# Searching over the biaxial strain in the (001) plane for a wanted band gap of MnCuO2 (P-1)

Here we search for the biaxial strain in the (001) plane that gives MnCuO2 (P-1) a band gap of 0.56 eV, to within 0.01 eV. The calculations are done with PBEsol, using VASP 6.6.1. We cannot choose any setting we like here. The only ones we can run are -2, -1, 0, +1 and +2 %.

To start, we run the calculation at 0 %. It gives 0.60 eV. So far the value is too high. To learn which way to move, we need a second point, and we take it at +2 %. The result is 0.63 eV. A straight line through the last two runs reaches the target at about -2.7 %. The nearest setting available is -2 %, and it gives 0.49 eV. Since the target is between what we found at -2 % and at 0 %, we next run at -1 %, which sits between these settings. The result is 0.55 eV. Because this is within the tolerance, the search is finished after four runs.

The table below lists every run described above, in the order in which it was made.

```
strain (%)  band gap (eV)
0                    0.60
2                    0.63
-2                   0.49
-1                   0.55
```